We look for the biaxial strain in the (110) plane that brings the volume per atom of Nb3Ge (Pm-3n) to 16.99 Å³, allowing a tolerance of 0.03 Å³. The calculations use r2SCAN in VASP 6.6.1. Since calculations could be done at -2, -1, 0, +1 and +2 % only, the question must be answered among these values.

At +2 %, the starting point, the result is 17.32 Å³.

With the value too high, the relevant fact is that stretching a crystal usually gives it more volume. Accordingly the next run uses +1 %, giving 17.16 Å³.

Fitting a straight line to the last two runs puts the target at about −0.1 %. We take 0 %, as close as we can get, and find 17.01 Å³.

That is close enough to 16.99 Å³, and the search stops after three runs.